For Mo2TeSe2S (P3m1), the biaxial strain in the (0001) plane required to bring the in-plane stress to -2.1 GPa, within 0.4 GPa, was established by a series of LDA calculations with Quantum ESPRESSO. The available settings are restricted to -1.6, -0.8, +0.8 and +1.6 %.

A value of 3.5 GPa resulted from the initial run at +1.6 %.

The value obtained so far was too high. Since more stretching needs more tensile stress, the search moved to -0.8 %, which gave -1.9 GPa. With this value, the target is reproduced within the tolerance, and the search was terminated.